# Finding a crystal with the wanted band gap among films that contain nitrogen

To find which of 13 films that contain nitrogen had a band gap of 2.600 eV (tolerance 0.100 eV), I calculated the band gap candidate by candidate using the unnamed code with r2SCAN+D3(BJ).

Earlier calculations had given the mean nearest-neighbour distance for every candidate, listed below.

```json
[
  {"candidate": "ScInN2(11-20)", "crystal structure": "R-3m", "film": "4.9 Å", "mean nearest-neighbour distance (Å)": 2.18},
  {"candidate": "Ca2PN3(001)", "crystal structure": "Cmce", "film": "5.6 Å", "mean nearest-neighbour distance (Å)": 1.85},
  {"candidate": "Hf4N3(100)", "crystal structure": "I4/mmm", "film": "11.2 Å", "mean nearest-neighbour distance (Å)": 2.21},
  {"candidate": "GaAlN2(100)", "crystal structure": "P-4m2", "film": "11.0 Å", "mean nearest-neighbour distance (Å)": 1.87},
  {"candidate": "Sc2VN3(10-10)", "crystal structure": "P-3m1", "film": "5.3 Å", "mean nearest-neighbour distance (Å)": 1.99},
  {"candidate": "SiGeSnN4(010)", "crystal structure": "P2_1/m", "film": "7.8 Å", "mean nearest-neighbour distance (Å)": 1.77},
  {"candidate": "NaScZn4N4(100)", "crystal structure": "P2/m", "film": "5.8 Å", "mean nearest-neighbour distance (Å)": 2.05},
  {"candidate": "ZnSiN2(11-20)", "crystal structure": "P3m1", "film": "10.7 Å", "mean nearest-neighbour distance (Å)": 1.76},
  {"candidate": "AlN(11-20)", "crystal structure": "P6_3/mmc", "film": "9.9 Å", "mean nearest-neighbour distance (Å)": 1.88},
  {"candidate": "MgMoN2(11-20)", "crystal structure": "P6_3/mmc", "film": "7.2 Å", "mean nearest-neighbour distance (Å)": 2.00},
  {"candidate": "ScAl2InN4(11-20)", "crystal structure": "P3m1", "film": "6.6 Å", "mean nearest-neighbour distance (Å)": 1.91},
  {"candidate": "Mg3N2(11-20)", "crystal structure": "R-3c", "film": "10.8 Å", "mean nearest-neighbour distance (Å)": 2.04},
  {"candidate": "GaN(110)", "crystal structure": "–", "film": "10 Å, Ga at the surface", "mean nearest-neighbour distance (Å)": 1.90}
]
```

For films that contain nitrogen, a larger mean nearest-neighbour distance had mostly gone with a smaller band gap in earlier results. I chose candidates with that in mind. My first pick was Hf4N3(100), with a result of 0.000 eV. That was too low, so I took a crystal with a smaller mean nearest-neighbour distance next: Ca2PN3(001), with a mean nearest-neighbour distance of 1.85 Å. It gave 2.646 eV. That was within the tolerance of the target, so this crystal was the one I was looking for.